Task: find the biaxial strain in the (110) plane that brings the effective electron mass of K3NbO8 (I-42m) to 2.193 mₑ. The result may deviate by 0.004 mₑ. We compute with PBEsol in VASP 6.6.1. We can run the calculation at -2, -1, 0, +1 and +2 %, and at no other setting.

The first run is at +2 %. It gives 2.218 mₑ. An extreme setting was tried first. The value there is too high. Only one direction is left open. Setting +1 % is run next. It yields 2.203 mₑ.

The linear estimate from the last two runs is about +0.3 %. We run the nearest setting, 0 %. The result is 2.192 mₑ. This is close enough. The search is complete after three runs.

Below is the complete list of runs, in the order in which they were done.

| strain (%) | electron mass (mₑ) |
|---|---|
| 2 | 2.218 |
| 1 | 2.203 |
| 0 | 2.192 |